Screening crystals of three elements for a target volume per atom

Among 14 crystals of three elements, one with a volume per atom of 17.595 Å³, within 0.600 Å³, is sought. Calculations use SevenNet-l3i5 in SevenNet 0.13.0, one candidate per run. Known mean atomic mass for all candidates is listed below.

<table>
<tr><th>candidate</th><th>structure</th><th>mean atomic mass (u)</th></tr>
<tr><td>Mg3ZnSe4</td><td>Cm</td><td>56.77</td></tr>
<tr><td>MgHgS2</td><td>R3m</td><td>72.25</td></tr>
<tr><td>MgAl2O4</td><td>I4/mmm</td><td>20.32</td></tr>
<tr><td>Ga2AsP</td><td>P3m1</td><td>61.34</td></tr>
<tr><td>InAlN2</td><td>Cm</td><td>42.45</td></tr>
<tr><td>TiFeO3</td><td>Pnma</td><td>30.34</td></tr>
<tr><td>LaGaO3</td><td>R-3c</td><td>51.33</td></tr>
<tr><td>In4Sb3As</td><td>P3m1</td><td>112.44</td></tr>
<tr><td>ZnCd2S3</td><td>I-4m2</td><td>64.40</td></tr>
<tr><td>Mg3ZnO4</td><td>P4/mmm</td><td>25.29</td></tr>
<tr><td>Sr2OF2</td><td>Cmmm</td><td>45.85</td></tr>
<tr><td>Ti3InO6</td><td>R3</td><td>35.44</td></tr>
<tr><td>TaWSi4</td><td>C2/m</td><td>79.52</td></tr>
<tr><td>TiSiO4</td><td>Pmma</td><td>23.32</td></tr>
</table>

Earlier results for crystals of three elements show that those with a higher mean atomic mass mostly have a larger volume per atom. This guides the choice of the next candidate.

Ti3InO6 is calculated first and gives 11.592 Å³. To raise the value, Mg3ZnSe4 (mean atomic mass 56.77 u, so higher) is tried: 26.241 Å³. The last two results, joined by a straight line, point to a mean atomic mass of about 44.18 u. Next is Sr2OF2 (45.85 u): 17.667 Å³. With this result inside the tolerance, this crystal is the answer. The search ends.